This search targets a formation energy of -0.3395 eV/atom (within 0.0200 eV/atom) among 9 crystals of space group R3m that contain sulfur. I calculate candidates one by one with PBE+D3 in SIESTA. From earlier calculations, I have the following values of mean nearest-neighbour distance for the candidates.

| candidate | mean nearest-neighbour distance (Å) |
|---|---|
| CdHgTeS | 2.63 |
| Hg6PbS7 | 2.59 |
| ZnS | 2.35 |
| MgHgS2 | 2.48 |
| ZnIn2S4 | 2.47 |
| Sb2TeSeS | 2.90 |
| GaInS2 | 2.47 |
| InS | 2.56 |
| CdHgSeS | 2.58 |

I guide the selection by a trend seen in earlier results for crystals of space group R3m that contain sulfur: a larger mean nearest-neighbour distance mostly comes with a higher formation energy. The first candidate is GaInS2, for which I obtain -0.6854 eV/atom. The result falls short of the target. I therefore choose Hg6PbS7, whose mean nearest-neighbour distance is larger at 2.59 Å, and obtain -0.3348 eV/atom. The value agrees with -0.3395 eV/atom within the tolerance, so this crystal is the answer to the search.